**Finding the strain along [100] under uniaxial stress that gives FeAs2 (Pnnm) the wanted volume per atom**

Using VASP 6.6.1 with r2SCAN, I searched for the strain along [100] under uniaxial stress at which the volume per atom of FeAs2 (Pnnm) comes to 14.849 Å³, within 0.020 Å³. Calculations were possible at -3, -1.5, 0, +1.5 and +3 %, and at no other settings.

Starting at +1.5 % gives 15.100 Å³. Stretching a crystal usually gives it more volume. Given that the value is too high, -1.5 % is the sensible next setting, and it gives 14.883 Å³.

The last step went the right way but not far enough, so next is -3 %, further on. It gives 14.790 Å³. Neither -3 % nor -1.5 % gets within the tolerance, although the target of 14.849 Å³ lies between their results and the two settings are neighbours. Closest result: 14.883 Å³, from -1.5 %. By linear interpolation the target corresponds to about -2.0 %.